## Searching crystals of space group Pmm2 for a wanted electronic permittivity

Which of 9 crystals of space group Pmm2 has an electronic permittivity of 3.0, within 0.1? We calculate the electronic permittivity for one candidate at a time with PBEsol in the unnamed code. The table below summarizes what earlier calculations give for the band gap of each candidate.

```
candidate   band gap (eV)
MgCdSeS             1.583
BaZr2SnO6           2.780
ZrHfSn2O8           2.921
ZrHf2Pb3O9          2.143
MgZn5S6             2.212
Al2Ga4AsP5          1.331
MgZn5Te6            1.336
ZrTi2Pb3O9          2.055
MgZn5Se6            1.390
```

Earlier results for crystals of space group Pmm2 show that those with a larger band gap mostly have a lower electronic permittivity, which helps guide the choice here. We begin with MgZn5Te6, whose electronic permittivity comes out as 8.4. Since the result is above the target, the next candidate should have a larger band gap. We pick ZrHfSn2O8 (2.921 eV), which gives 3.1. That settles it: this is the crystal the search set out to find.